**Tuning the density of states near the Fermi level of Zr2HfTiN2 (Amm2) by thickness of a film with (010) faces**

For Zr2HfTiN2 (Amm2), the density of states near the Fermi level depends on the thickness of a film with (010) faces. Using r2SCAN in VASP, we search for the thickness of a film with (010) faces that gives 0.727 states/eV per atom, within 0.001 states/eV per atom. The geometries used here come from an earlier relaxation with PBEsol. Consider only 3.8, 7.6, 11.4 and 15.2 Å, since runs at any other setting are not possible here.

We begin at 15.2 Å and obtain 0.667 states/eV per atom. At the outermost setting the value is too low. The remaining candidates all lie on one side, and the next is 11.4 Å. This run gives 0.727 states/eV per atom. The tolerance is satisfied, and the search is complete.